This search looks for the share of Si replaced by Sn that gives SiGe (zinc blende) a lattice parameter a of 6.11 Å, within 0.03 Å. Each run is a calculation with MACE-MPA-0 in MACE. The calculations could be run only at 0, 25, 75 and 100 %.

We start at 25 %. The result is 5.70 Å.

That is too low. A single run does not show which way to go, so a second run follows at 100 %. It gives 6.11 Å. It lies within the tolerance of the target. No further run is needed.